Which biaxial strain in the (10-10) plane gives AlGa2InO6 (P-3m1) a mean nearest-neighbour distance of 1.9844 Å, within 0.0002 Å, is determined here by calculations with PBE in Quantum ESPRESSO 7.5. Runs could be performed at -1.5, -0.75, 0, +0.75 and +1.5 % and at no other settings.

At 0 %, the first run yields 1.9819 Å. Here the value was too low, and stretching a crystal usually moves its atoms apart. The next setting chosen on that basis was +0.75 %, giving 1.9839 Å. The last step went the right way but not far enough, so the next run is at +1.5 %, further on. It gives 1.9844 Å. That result is within the tolerance, and no further runs were needed.